For InP (zinc blende), which share of P replaced by As brings the maximum zone-centre vibration frequency to 312 cm⁻¹, give or take 2 cm⁻¹? We find out by running PBEsol in the unnamed code. In this set of calculations, runs are possible at 0, 25, 50, 75 and 100 % and nowhere in between.

The first run, at 50 %, gives 305 cm⁻¹. Too low so far. A second run at 25 %, to learn the direction, gives 311 cm⁻¹. This lands close enough to 312 cm⁻¹, and we stop.